Search among crystals that contain magnesium for a target band gap

Sought: one of 13 crystals that contain magnesium with a band gap of 1.1 eV, within 0.2 eV. Candidates are calculated one at a time with HSE06 in VASP. Geometries come from a prior relaxation with PBEsol. The mean atomic mass of each candidate is already known:

| candidate | structure | mean atomic mass (u) |
|---|---|---|
| MgCdTeSe | Pmm2 | 86 |
| MgGeO3 | C2/c | 29 |
| MgGa2Te4 | I-4 | 96 |
| MgCdHgSe3 | P3m1 | 96 |
| MgCd2SeS2 | I-4m2 | 65 |
| MgSnO3 | R-3 | 38 |
| MgAl4CdO8 | F-43m | 27 |
| MgCu2SeS2 | I-4m2 | 49 |
| MgCdF4 | Cmmm | 35 |
| MgNb2O6 | C2/m | 34 |
| Mg2ZnCdO4 | P4/mmm | 36 |
| CaMg2Bi2 | P-3m1 | 101 |
| Mg2BiCl | R3m | 73 |

Within crystals that contain magnesium, earlier results show mean atomic mass and band gap mostly moving in opposite directions, a higher mean atomic mass with a smaller band gap. This guides the search.

The first candidate is MgGeO3, with a band gap of 4.3 eV.

Too high. Next is a crystal with a higher mean atomic mass: MgCd2SeS2, at 65 u. It gives 2.4 eV.

The last two results, joined by a straight line, suggest a mean atomic mass of about 90 u. The nearest candidate still available is MgCdTeSe at 86 u. It gives 2.1 eV.

This is too high, so the next candidate has a higher mean atomic mass: CaMg2Bi2, with 101 u. It gives 1.1 eV.

This meets the target within the tolerance, so the search ends here with this crystal.